The aim is a density of 12.538 g/cm³ for Cu3Pt (Cu3Au type), with a tolerance of 0.030 g/cm³. The required pressure is located by a series of MACE-MPA-0 calculations in MACE. The settings considered here are restricted to 0, 2.5, 5 and 7.5 GPa.

A first calculation at 0 GPa gives 12.336 g/cm³. It is known that pressure raises the density. With the current value too low, the calculation was therefore repeated at 2.5 GPa, which yielded 12.529 g/cm³. The target is thus reached within the tolerance, and the search was completed after two runs.